### Crystals of space group Fmm2 that contain boron screened for a given mean nearest-neighbour distance

The question was which of 10 crystals of space group Fmm2 that contain boron would give a mean nearest-neighbour distance of 2.19 Å, with a tolerance of 0.01 Å. Candidates were calculated one after the other with PET-OMat-S in UPET.

The following table lists the mean atomic mass, already known for each candidate.

| candidate | mean atomic mass (u) |
|---|---|
| Co3NiB2 | 43 |
| MnFeCo2B2 | 42 |
| AlB3As2P2 | 34 |
| FeCoNi2B2 | 42 |
| CoNi2PtB2 | 66 |
| FeCoPt2B2 | 88 |
| FeCoPd2B2 | 58 |
| CoNi3B2 | 43 |
| Al2B2P3N | 23 |
| MnFe3B2 | 41 |

Previous results for crystals of space group Fmm2 that contain boron pointed to a larger mean nearest-neighbour distance in those with a higher mean atomic mass, and this served as the guide for the search.

First, Co3NiB2 was calculated, giving a mean nearest-neighbour distance of 2.12 Å. With the result too low, we chose CoNi2PtB2, whose mean atomic mass of 66 u was higher. Its calculation gave 2.16 Å. A straight line through the last two results put the target at a mean atomic mass of about 83 u. Of the candidates left, FeCoPt2B2 came nearest, at 88 u, and it gave 2.26 Å. The search ended without a match. From the results so far and the rule that guided the search, the wanted crystal was expected to have a mean atomic mass between 66 u and 88 u, but none of the untried candidates fell in that range. The closest result was that of CoNi2PtB2, at 2.16 Å.